There are 16 candidates, all crystals that contain zirconium. The goal is a formation energy of −0.48 eV/atom, with a tolerance of 0.10 eV/atom. Calculations use PBE in Quantum ESPRESSO, one crystal at a time.

Earlier calculations give the mean nearest-neighbour distance of each candidate:

| candidate | mean nearest-neighbour distance (Å) |
|---|---|
| ZrGe2SnO6 (Fm-3m) | 2.206 |
| Sr2ZrNbO6 (I4/m) | 2.167 |
| ZrHfN2 (P-6m2) | 2.281 |
| ZrTa5C6 (P-3m1) | 2.244 |
| ZrV2N3 (I4/mmm) | 2.025 |
| Sr4Zr2SnPbO12 (P4/m) | 2.196 |
| ZrHfHg2Si2 (P-3m1) | 2.802 |
| BaZrAl2O6 (P4/mmm) | 2.018 |
| SrZr2SnO6 (Pmm2) | 2.132 |
| ZrInNiAu (P4mm) | 2.818 |
| ZrAg (P4/nmm) | 2.928 |
| Zr2Si3Sb (C2/m) | 2.619 |
| Zr2V3C2N3 (I4mm) | 2.069 |
| ZrTiGe2Se8 (Immm) | 2.550 |
| ZrHfTi2O8 (I-4m2) | 1.862 |
| ZrHfSi2O8 (I-4) | 1.746 |

Earlier results for crystals that contain zirconium show a trend. Those with a larger mean nearest-neighbour distance mostly have a higher formation energy. This guides the choice.

First up: ZrHfSi2O8, with a calculated formation energy of −3.08 eV/atom. The result is too low. Next is Zr2Si3Sb, with a larger mean nearest-neighbour distance (2.619 Å). It gives −0.52 eV/atom. This is the crystal sought. The search ends.